Mean nearest-neighbour distance of CrB4 (Immm) as a function of biaxial strain in the (010) plane

At which biaxial strain in the (010) plane does the mean nearest-neighbour distance of CrB4 (Immm) reach 1.83 Å, within 0.01 Å? PBEsol calculations in GPAW 26.7.0 answer this. The entries for this crystal cover 0, +1, +2 and +3 % and no other settings.

Starting at 0 %, the run gives 1.80 Å. The current result is too low, and stretching a crystal usually moves its atoms apart. The search therefore moves to +1 %. This gives 1.81 Å. A straight line through the last two runs reaches the target at about +3.0 %. The nearest available setting, +3 %, gives 1.85 Å. Drawing a straight line through the last two runs puts the target near +2.0 %. The closest available setting is +2 %, which gives 1.83 Å. This satisfies the tolerance. No more settings are tried.